The aim here is to find the strain along [0001] under uniaxial stress for which BN (wurtzite) has a volume per atom of 6.062 Å³, within 0.007 Å³, using SevenNet-l3i5 calculations in SevenNet. Runs are limited to 0, +1, +2 and +3 %, and no intermediate settings are available.

We begin at +3 %, which gives 6.105 Å³.

So far the value is too high. It is known that stretching a crystal usually gives it more volume. The search therefore moves to +1 %, which gives 6.010 Å³.

A straight line through the last two runs reaches the target at about +2.1 %. The nearest available setting is +2 %, which gives 6.057 Å³.

The deviation from the target is now within the tolerance. In all, three runs were made.